Among 10 films with (010) faces, we look for an ionisation energy of 6.241 eV with a tolerance of 0.100 eV. The ionisation energy of each candidate is calculated with LAK in VASP, one at a time. All structures had first been relaxed with PBEsol. The properties were then calculated with another method.

Earlier calculations give the band gap of each candidate, as listed below.

| candidate | crystal structure | film | band gap (eV) |
|---|---|---|---|
| Zn3HgS4(010) | Cm | 9.6 Å | 2.498 |
| Si5Sn(010) | Imm2 | 5.9 Å, H-capped | 1.600 |
| AgBi2S3Cl(010) | P2_1/m | 6.0 Å | 1.283 |
| AgPS3(010) | C2/m | 13.5 Å | 1.806 |
| ScInN2(010) | Pmmn | 9.1 Å | 1.888 |
| Mg2SnO4(010) | Pbam | 14.7 Å | 3.878 |
| Nb2O5(010) | Pmmn | 19.3 Å | 1.566 |
| SiGeO4(010) | Cmmm | 12.3 Å | 2.975 |
| CsHClF(010) | Ima2 | 6.9 Å | 5.786 |
| Ga2InSb2P(010) | Imm2 | 8.6 Å | 0.454 |

Earlier results for films with (010) faces show that those with a larger band gap mostly have a higher ionisation energy. This rule guides the choice of the next candidate.

The first calculation is for Nb2O5(010) and gives 6.074 eV.

This is too low, so the next candidate should have a larger band gap. We take ScInN2(010), whose band gap is 1.888 eV. It gives 4.283 eV.

Against the expected tendency, ScInN2(010) moved the result away from the target. The band gap alone does not determine the outcome. The search goes on. To raise the result, we choose a larger band gap. The candidate Mg2SnO4(010) (3.878 eV) gives 7.165 eV.

From the last two results, a straight line points to a band gap near 3.240 eV. SiGeO4(010) is nearest among those left, with 2.975 eV, and gives 8.164 eV.

Here the rule of thumb fails. The result for SiGeO4(010) moved away from the target, so the band gap is not the whole story. We keep searching. To lower the result, we choose a smaller band gap. The candidate Zn3HgS4(010) (2.498 eV) gives 6.264 eV.

This crystal meets the target of 6.241 eV within the tolerance. The search ends here, after five runs.